Which of 13 crystals that contain cobalt has a maximum zone-centre phonon frequency without LO shift of 161.78 cm⁻¹, within 9.00 cm⁻¹? To find out, the maximum zone-centre phonon frequency without LO shift is calculated with PET-OMat-S in UPET 0.3.1, one candidate at a time. For every candidate, the mean nearest-neighbour distance is known from previous calculations, as the following table shows.

```
candidate           mean nearest-neighbour distance (Å)
CoCu4 (R-3m)                                      2.527
Al3Co (Cu3Au type)                                2.678
Co2RuSi6 (Immm)                                   2.353
CoNiSn2 (P4/mmm)                                  2.744
FeCoPt2 (P4/mmm)                                  2.679
Fe2Co2Ni (C2/m)                                   2.468
Fe2CoNi4Pt (Pmmm)                                 2.500
Co5RhW2 (Amm2)                                    2.523
FeCoPt2 (Pmmm)                                    2.637
Li2MnCoAs2 (P-4m2)                                2.490
HfCoNiRu (F-43m)                                  2.640
Ti3Co3Si2Ge (P-6)                                 2.425
CoNiMo6 (Pm-3)                                    2.504
```

In earlier calculations on crystals that contain cobalt, a larger mean nearest-neighbour distance has mostly been accompanied by a lower maximum zone-centre phonon frequency without LO shift, which gives the search a sensible direction.

For Co5RhW2, the first crystal tried, the result is 296.79 cm⁻¹.

Being too high, the result points towards a larger mean nearest-neighbour distance, so FeCoPt2 (P4/mmm) is tried next. Its mean nearest-neighbour distance is 2.679 Å, and it yields 250.54 cm⁻¹.

Since the value is above the target, the search moves to a crystal with a larger mean nearest-neighbour distance, namely CoNiSn2 (2.744 Å), which gives 167.78 cm⁻¹.

The result sits close enough to the target to settle the matter, and the search ends with this crystal after three runs.